The aim here is to find the biaxial strain in its plane that gives CaPb3I8 (single layer) a mean nearest-neighbour distance of 3.2379 Å within 0.0010 Å. All calculations were done with PBE in the unnamed code. Only 0, +0.75, +1.5 and +3 % can be used as settings.

At 0 %, the first calculation yields 3.2129 Å. The value so far is too low. Since stretching a crystal usually moves its atoms apart, I moved to +0.75 %, which gave 3.2188 Å.

Drawing a straight line through the two most recent results puts the target at roughly +3.18 %. The nearest setting I can use is +3 %. It gives 3.2379 Å. That is close enough to the target of 3.2379 Å, and no further runs were needed.